Which of 14 crystals of three elements has an effective electron mass of 0.04 mₑ, to within 0.01 mₑ? The effective electron mass is calculated for one candidate at a time, with PBEsol in GPAW 26.7.0.

Earlier calculations have already provided the band gap for all the candidates, which are listed here.

```
candidate,band gap (eV)
AlGa4As5 (I-4),0.69
CdHgS2 (Pca2_1),0.30
Ga2TeSe2 (P1),1.05
HfGe5N8 (I-4),1.49
ZnSiP2 (I-42d),1.16
ZrGe2N4 (R3m),0.95
Mg2TiO4 (I-42d),4.27
BaSeS (Cc),0.90
GePbC2 (P-4m2),0.46
Cd2PbTe3 (Imm2),1.11
Ba3PbS4 (Pm-3m),1.63
ScIn3N4 (Cm),0.72
MgZnSe2 (Fd-3m),0.33
BaCa2P2 (Cmc2_1),0.73
```

Among crystals of three elements, a larger band gap has mostly gone with a larger effective electron mass in earlier results. This helps us decide which candidate to try. First, HfGe5N8 is calculated, giving an effective electron mass of 0.23 mₑ. Too high. A smaller band gap should help, so CdHgS2 is next, with a band gap of 0.30 eV. It gives 0.04 mₑ. That is within the tolerance, so the search ends here after two runs.